The question was at which biaxial strain in the (010) plane the mean nearest-neighbour distance of GaInO3 (C2/m) comes to 1.92 Å, within 0.01 Å. I answered it by calculations with PET-OMat-S in UPET. As it stands, we can compute results at 0, +1.5, +3 and +4.5 % and at no other settings.

I began at +1.5 %, which gave 1.94 Å. It is known that stretching a crystal usually moves its atoms apart. As the value was too high, the next run used 0 %, and the result was 1.92 Å. As this is within the tolerance, no further runs were needed. The search took two runs in total.